Which of 8 crystals of two elements has a maximum atomic spin moment of 0.823 μB, within 0.030 μB? We calculate the maximum atomic spin moment for one candidate at a time, with PBEsol in VASP. The geometries are those relaxed with PBE, not with the method used for the values.

Here is the density of states at the Fermi level of each candidate, as known from earlier calculations.

| candidate | structure | DOS at the Fermi level (states/eV per atom) |
|---|---|---|
| FeO | P4_2/mmc | 0.914 |
| Ag2Ru | antifluorite | 0.431 |
| NiPd | R-3m | 1.748 |
| MnB | Cmcm | 0.493 |
| MnS | NiAs type | 0.043 |
| MnW | R-3m | 1.173 |
| MnW | Cmmm | 0.838 |
| FeB | Cmcm | 0.794 |

The choice follows a trend from earlier results for crystals of two elements: a higher density of states at the Fermi level mostly comes with a smaller maximum atomic spin moment. Candidate one is MnW (R-3m). The calculation gives 1.569 μB. The result lies above the target. The next candidate needs a higher density of states at the Fermi level. We take NiPd (1.748 states/eV per atom) and get 0.808 μB. This crystal fits the target of 0.823 μB. We end the search here.